Which of 12 crystals of space group Cm has a density of 10.06 g/cm³, within 0.20 g/cm³? To answer this, we calculate the density of one candidate after another with SevenNet-l3i5 in SevenNet.

For all candidates, the mean atomic mass is known in advance. The values are as follows.

```
candidate    mean atomic mass (u)
MgZnSi2O6                      24
NbWSi2Ge2                      80
TaNbAsP                        95
Al6Sb3As2P                     59
ZrHfPb2O6                      78
Al3InSb2AsP                    68
BaAg2GeSeS3                    75
ScGaInN3                       45
Ga6PN5                         43
Hf6Co3NiSi6                    92
MgCoO2                         29
ZrTi2NbSi8                     42
```

The choice is guided by a tendency seen in earlier results for crystals of space group Cm: a higher mean atomic mass mostly goes with a higher density.

We begin with BaAg2GeSeS3, for which the calculation gives 4.92 g/cm³. Since the value is too low, the next candidate should have a higher mean atomic mass. We choose Hf6Co3NiSi6 (92 u), which gives 10.05 g/cm³. This crystal is therefore the one sought, and the search ends here.